**Finding a target band gap among crystals of space group R-3c**

Which of 11 crystals of space group R-3c has a band gap of 2.44 eV, within 0.20 eV? We calculate the band gap with LDA in GPAW 26.7.0, one candidate at a time. The calculations start from crystal structures that PBEsol has already relaxed. Below we list the mean atomic mass of the candidates, known beforehand.

```
candidate  mean atomic mass (u)
InWAs3                   104.69
CaCO3                     20.02
AlBiO3                    56.79
WSbAs3                   106.07
NaS3N                     26.64
LaTiO3                    46.95
TaAgO3                    67.36
TiZnO3                    32.25
ScBO3                     20.75
Mn2Te3                    98.54
GaBO3                     25.71
```

For crystals of space group R-3c, earlier results link a higher mean atomic mass to a smaller band gap in most cases. We let this steer the search. We start with Mn2Te3, whose band gap comes out at 0.00 eV. The result falls short, so we pick LaTiO3, whose mean atomic mass is lower at 46.95 u. We obtain 0.00 eV. Too low. A lower mean atomic mass should help, so we try ScBO3 (20.75 u) and get 4.17 eV. The last two results, on a straight line, place the target at a mean atomic mass near 31.62 u. TiZnO3 lies closest with 32.25 u and gives 2.28 eV. This crystal meets the requirement, and we end the search.